The task was to find the biaxial strain in the (100) plane at which the mean nearest-neighbour distance of SiGeO4 (Cmmm) reached 1.7842 Å, within 0.0010 Å. This was answered with calculations using PET-MAD-S 1.6+D3(BJ) in UPET. Calculations were possible only at -2, -1, 0, +1 and +2 %, so the search was restricted to these settings.

The first run, at +1 %, gave 1.8041 Å.

The result was too high, and it is known that stretching a crystal usually moves its atoms apart. The search therefore moved to 0 %, which gave 1.7996 Å.

The result improved but still missed the target, so the search moved further, to -2 %, giving 1.7843 Å.

This was within the tolerance, and the search ended there.

The following table records every run, in the sequence in which it was done.

| strain (%) | mean nearest-neighbour distance (Å) |
|---|---|
| 1 | 1.8041 |
| 0 | 1.7996 |
| -2 | 1.7843 |